# Product of resistivity and mean free path of WC (WC type) as a function of pressure

The aim is the pressure giving WC (WC type) a product of resistivity and mean free path of 25.5 ×10⁻¹⁶ Ω m², within 0.1 ×10⁻¹⁶ Ω m², found by PBE calculations in VASP. The computed data cover only the settings 0, 4, 8 and 12 GPa.

The first run, at 0 GPa, gives 26.8 ×10⁻¹⁶ Ω m². Since the result at the extreme setting was already too high, the search continues on the one remaining side with 4 GPa, which gives 26.4 ×10⁻¹⁶ Ω m².

A straight line through the last two runs reaches the target at about 13.0 GPa, and the nearest available setting, 12 GPa, gives 25.5 ×10⁻¹⁶ Ω m². This meets the target within the tolerance and concludes the search.

The runs are tabulated below in order of execution.

| pressure (GPa) | resistivity × mean free path (×10⁻¹⁶ Ω m²) |
|---|---|
| 0 | 26.8 |
| 4 | 26.4 |
| 12 | 25.5 |